This section determines the thickness of a film with (100) faces at which Al2O3 (C2/m) has a minimum direct gap of 4.340 eV, within 0.010 eV, using PBE in CP2K. The crystal structures were relaxed with PBEsol before these calculations. Only the following settings are available for the runs: 5.7, 11.5, 17.2 and 22.9 Å.

The search begins at 17.2 Å, which gives 4.600 eV.

The result exceeds the target. To find which way to move, a second run is made at 5.7 Å, with 4.333 eV.

That is close enough to 4.340 eV, so the search stops after two runs.